# Finding the thickness of a film with (001) faces at which NiP2 (Pa-3) reaches a target mean nearest-neighbour distance

Here the thickness of a film with (001) faces is varied until the mean nearest-neighbour distance of NiP2 (Pa-3) comes to 2.202 Å, allowing 0.001 Å either way. Each run is a MACE-MPA-0 calculation in MACE. Only the following settings can be run: 5.4, 8.1, 10.8 and 13.5 Å.

A first run at 8.1 Å comes out at 2.206 Å. That is too high, and from one run alone it is not clear which way to go, so a second run is made at 5.4 Å. It gives 2.202 Å. That counts as a match for the target, and the search is finished after two runs.